The goal is to find which of 10 films that contain aluminium has a surface energy of 2.25 J/m², within 0.06 J/m². The surface energy is calculated with rigid-ion Morse in LAMMPS, one candidate at a time.

Earlier calculations provide the mean nearest-neighbour distance of all candidates. These values are listed below.

| candidate | crystal structure | film | mean nearest-neighbour distance (Å) |
|---|---|---|---|
| ScAlO3(11-20) | R-3 | 5.1 Å | 1.844 |
| ScAlCu2O4(11-20) | P-3m1 | 4.5 Å | 1.855 |
| Al2Si2O7(001) | C2/c | 4.4 Å | 1.593 |
| Li5AlO4(010) | Pmmn | 6.4 Å | 1.827 |
| Al2SiGeO7(010) | Cm | 11.8 Å | 1.684 |
| Al4SiO8(001) | C2/m | 22.1 Å | 1.726 |
| Al2O3(10-11) | R-3c | 5.9 Å | 1.769 |
| AlCuO2(10-10) | P6_3/mmc | 7.4 Å | 1.837 |
| Sr3Al2O6(101) | I4/mmm | 3.7 Å | 1.984 |
| CaAl2O4(010) | P2_1/m | 5.7 Å | 1.917 |

Earlier results for films that contain aluminium show a trend. Those with a larger mean nearest-neighbour distance mostly have a lower surface energy. We use this to guide the choice.

I started with Li5AlO4(010). The calculation gives 1.02 J/m². The result falls short of the target. The next crystal needs a smaller mean nearest-neighbour distance. Al2Si2O7(001) fits this with 1.593 Å. Its result is 2.35 J/m². The value lies above the target. A crystal with a larger mean nearest-neighbour distance is therefore next. This is Al2SiGeO7(010), at 1.684 Å. The result is 2.48 J/m². The rule of thumb did not work for Al2SiGeO7(010). Its result moved away from the target. Clearly, the mean nearest-neighbour distance is not the only factor. The search goes on. Since the value is too high, the search moves to a larger mean nearest-neighbour distance. The next candidate is Al4SiO8(001), with 1.726 Å. It gives 2.61 J/m². The result for Al4SiO8(001) moved away from the target, against the rule of thumb. So the mean nearest-neighbour distance is not all that counts. The search continues. Since the value is too high, the search moves to a larger mean nearest-neighbour distance. The next candidate is Al2O3(10-11), with 1.769 Å. It gives 2.23 J/m². The result lies within the tolerance. This crystal is the answer, found after five runs.